Among 12 crystals with the cubic perovskite structure that contain oxygen, I look for one with a Debye temperature of 774.24 K, allowing 10.00 K either way. Each candidate is calculated separately with r2SCAN in the unnamed plane-wave code.

From earlier calculations I already know the mean nearest-neighbour distance of each candidate:

| candidate | mean nearest-neighbour distance (Å) |
|---|---|
| AlRuO3 | 1.985 |
| RuPbO3 | 2.146 |
| TiGeO3 | 2.086 |
| SrTiO3 | 2.115 |
| TiInO3 | 2.101 |
| YAlO3 | 1.993 |
| CaGeO3 | 2.021 |
| BaTaO3 | 2.215 |
| BaRuO3 | 2.177 |
| NaNbO3 | 2.138 |
| AlGaO3 | 1.961 |
| PbTiO3 | 2.131 |

Earlier results for crystals with the cubic perovskite structure that contain oxygen show that those with a larger mean nearest-neighbour distance mostly have a lower Debye temperature. I use this to guide my choice. My first calculation is for SrTiO3, and it gives 706.36 K. That is too low, so I turn to a crystal with a smaller mean nearest-neighbour distance: TiGeO3, whose mean nearest-neighbour distance is 2.086 Å. It gives 638.13 K. I expected TiGeO3 to come closer, but its result moved away from the target. The mean nearest-neighbour distance is clearly not all that counts, so I continue. Since the value is too low, I choose a crystal with a smaller mean nearest-neighbour distance, namely YAlO3 at 1.993 Å. Its result is 813.93 K. A linear estimate based on the last two results points to a mean nearest-neighbour distance of about 2.014 Å. With 2.021 Å, CaGeO3 is the closest candidate left. It gives 778.04 K. So this is the crystal the search was after, and I stop here.